From a set of 10 crystals of space group C2/m, a crystal with a band gap of 0.397 eV, within 0.090 eV, is to be found. For this, PBEsol calculations in SIESTA are carried out on one candidate after another. The underlying structures are those obtained from an earlier relaxation with LDA.

The candidates are listed below together with their mean atomic mass, which is known in advance.

| candidate | mean atomic mass (u) |
|---|---|
| Lu3In2N5 | 82 |
| CaZn3O4 | 38 |
| CsSc3Au2Te6 | 119 |
| Ga4Hg11P4Cl16 | 91 |
| Y6ScInN8 | 50 |
| Lu3In2As5 | 113 |
| Nb2W2Mo | 130 |
| Lu3In2P5 | 91 |
| LiNbO3 | 30 |
| Zn3CdO4 | 47 |

Among crystals of space group C2/m, earlier results indicate that a higher mean atomic mass mostly goes with a smaller band gap. The search uses this as a guide.

The search starts with Zn3CdO4, for which the calculation gives 0.590 eV.

Since the value exceeds the target, the next candidate should have a higher mean atomic mass. The calculation for Y6ScInN8, whose mean atomic mass is 50 u, gives 0.382 eV.

This satisfies the tolerance, so the crystal is the one sought. The search required two runs in total.